The task: find one of 14 crystals of three elements whose electronic permittivity is 7.48, within 0.20. We calculate candidates one by one with r2SCAN+D3(BJ)-ATM in the unnamed code. All structures are first relaxed with r2SCAN. Only then do we compute the values.

Here is the band gap of each candidate, as known from earlier calculations.

```
candidate,band gap (eV)
LuYO3 (C2/m),4.730
LaNbS4 (I4_1/a),1.583
ScCuS2 (I-42d),1.287
InAgS2 (R-3m),1.421
MgZnO2 (Pmc2_1),2.660
AcClO (P4/nmm),4.841
Zr3HfO8 (P1),4.432
HfSi3O8 (C222),5.380
ZrHfO4 (Pc),4.468
SiGeO4 (C222_1),5.195
Si5SnN8 (Pm),3.539
Zn2SeS (I-42d),2.241
Mg2SeS (I-42d),3.635
Hf3SnO8 (P2),4.412
```

The choice follows a trend from earlier results for crystals of three elements: a larger band gap mostly comes with a lower electronic permittivity.

AcClO goes first. It gives 3.77. The value falls short. We choose ScCuS2, whose band gap of 1.287 eV is smaller. The calculation yields 7.55. This is the crystal we are looking for, so the search ends.